We now use VASP and PBE to find out at what thickness of a hydrogen-capped film with (10-10) faces the ionisation energy of Ge3Sn (P-3m1) comes to 4.196 eV, allowing a tolerance of 0.030 eV. A separate method, PBEsol, was used to relax the crystal structures before these calculations were run. Each calculation has to use one of the settings listed here: 3.6, 7.2, 10.8 and 14.4 Å.

We begin at 7.2 Å, which gives 4.419 eV.
Too high, then. One run alone does not show the direction, so we also run at 3.6 Å, which gives 4.718 eV.
That step took us away from the target, so the next run is at 10.8 Å, on the other side. This gives 4.285 eV.
The last step went the right way but not far enough, so we go further, to 14.4 Å. This gives 4.214 eV.
This is within the tolerance, so the search ends here.